The bulk modulus of NaF (rock salt) is to be brought to 38.5 GPa, within 0.7 GPa, by choosing the share of Na replaced by K. PBEsol calculations in Quantum ESPRESSO 7.5 are used. The possible settings are 0, 25, 50, 75 and 100 %. Values between them were not calculated.

The search starts at 0 %. This gives 48.8 GPa. A result that is too high at an extreme setting leaves settings on one side only. The search therefore continued with 25 %. This run gave 42.5 GPa. By a linear estimate, the target lies at about 41 %. The run is made at 50 %, the nearest possible setting. It yields 38.7 GPa. This is close enough to the target. The search took three runs in all.

The following table summarizes the runs. Their order is the order in which they were made.

<table>
<tr><th>share replaced (%)</th><th>bulk modulus (GPa)</th></tr>
<tr><td>0</td><td>48.8</td></tr>
<tr><td>25</td><td>42.5</td></tr>
<tr><td>50</td><td>38.7</td></tr>
</table>